Which of 8 films with (110) faces has an ionisation energy of 5.0 eV, within 0.1 eV? The ionisation energy is calculated for one candidate at a time with PBEsol in VASP. Structure relaxation had been done beforehand with LDA. From earlier calculations, the candidates have the following band gaps:

| candidate | crystal structure | film | band gap (eV) |
|---|---|---|---|
| AlAgTe2(110) | I-42d | 11.0 Å | 1.37 |
| SrF2(110) | fluorite | 10.0 Å | 5.61 |
| GaAs(110) | Pa-3 | 12.2 Å | 0.21 |
| ZrO2(110) | I4_1/amd | 7.0 Å | 3.33 |
| TiO2(110) | rutile | 9.6 Å | 1.44 |
| Zn2Ge2As3P(110) | – | 8 Å, P at the surface | 0.40 |
| ZnGeAs2(110) | – | 8 Å, As at the surface | 0.32 |
| RbKCl2(110) | P4/mmm | 6.3 Å | 4.90 |

Among films with (110) faces, a larger band gap has mostly gone with a higher ionisation energy in earlier results, and the search uses this.

1. The first candidate is GaAs(110), with an ionisation energy of 4.6 eV.
2. This is too low, so the next candidate has a larger band gap: AlAgTe2(110), at 1.37 eV. It gives 5.4 eV.
3. The last two results, joined by a straight line, point to a band gap of roughly 0.79 eV. Among those left, Zn2Ge2As3P(110) is closest at 0.40 eV, and its result is 5.0 eV.

That matches the target of 5.0 eV, and the search among the crystals stops here.